Picking a crystal from crystals of three elements by its effective hole mass

Among 9 crystals of three elements, we look for one with an effective hole mass of 1.2 mₑ, to within 0.1 mₑ. Calculations use LDA in FLEUR, one candidate per run. Before these calculations, the structures were relaxed with PBE+D3(BJ). Earlier calculations give the following values of minimum direct gap for the candidates:

```
candidate  structure  minimum direct gap (eV)
In4SeS3         P3m1                    0.424
AlGaO3           R3m                    1.863
InSbS3           R3m                    0.775
ZrNCl           R-3m                    2.068
In2SeS        P6_3mc                    0.358
Sn3SeS5         P3m1                    0.996
Al2SeS         P-6m2                    2.198
CdHgCl4         C2/m                    2.312
BiIO          P4/nmm                    1.729
```

The choice is guided by earlier results for crystals of three elements, where a larger minimum direct gap mostly went along with a larger effective hole mass. The first candidate is InSbS3, with an effective hole mass of 0.6 mₑ. The result is below the target, which points to a crystal with a larger minimum direct gap. For ZrNCl, with a minimum direct gap of 2.068 eV, the value obtained is 0.9 mₑ. That's too low, so next is a crystal with a larger minimum direct gap: CdHgCl4, at 2.312 eV. It gives 1.2 mₑ. The result is close enough to 1.2 mₑ, so we have found the crystal we were after.